**Search over biaxial strain in the (0001) plane for a given density of Au3Pt2 (R-3m)**

Task: set the biaxial strain in the (0001) plane so that the density of Au3Pt2 (R-3m) is 19.4 g/cm³, within 0.1 g/cm³. Method: r2SCAN. Program: the unnamed code. The available settings are -2, -1, 0, +1 and +2 %. No other setting can be run.

First run at +1 %. Result: 19.6 g/cm³.

The value so far is too high. Since stretching a crystal usually lowers its density, the next setting is +2 %. It gives 19.4 g/cm³. The result is close enough to the target. No further run is needed.